The ionisation energy of 12 films with (11-20) faces is to be calculated with SCAN in VASP 6.6.1, one candidate at a time, until one meets 5.9 eV within 0.1 eV. The crystal structures used here had been relaxed beforehand with a different method, r2SCAN. The band gap of each candidate is known from earlier calculations and is listed in the following table.

```
candidate         crystal structure    film  band gap (eV)
MgPbSe2(11-20)                 R-3m   8.1 Å            2.0
KYS2(11-20)                    R-3m   4.1 Å            3.5
InAlSb2(11-20)                 P3m1   6.7 Å            0.7
Cs2O(11-20)                    R-3m  10.3 Å            1.1
Al2O3(11-20)                    R3m   6.0 Å            4.7
YH2Cl(11-20)                 P6/mmm  15.2 Å            1.4
B3AsP2(11-20)                  P3m1   9.8 Å            0.7
Al2GaSb3(11-20)                P3m1   6.5 Å            0.2
CdPb4Te4S(11-20)                R3m   6.6 Å            0.4
SrAlSnH(11-20)                 P3m1   8.9 Å            0.5
Na2PtC2(11-20)                P-3m1   4.5 Å            0.9
Hg3TeS2(11-20)                 P3m1   8.8 Å            0.8
```

Among films with (11-20) faces, a larger band gap has mostly gone with a higher ionisation energy in earlier results, which helped direct the search.

1. The search starts with CdPb4Te4S(11-20), for which the ionisation energy is 4.7 eV.
2. Since the result lies below the target, we turn to a crystal with a larger band gap, namely MgPbSe2(11-20) (2.0 eV), which yields 5.3 eV.
3. A linear estimate from the last two results places the target near a band gap of 3.6 eV, so we take KYS2(11-20), the closest remaining candidate at 3.5 eV, which yields 5.6 eV.
4. With the result too low, the search moves to Al2O3(11-20), whose band gap of 4.7 eV is larger, and obtains 6.9 eV.

After four runs, no untried candidate remains with a band gap between 3.5 eV and 4.7 eV, which is the interval where the results and the guiding rule place the wanted crystal. Of the crystals computed, KYS2(11-20) came closest, with 5.6 eV.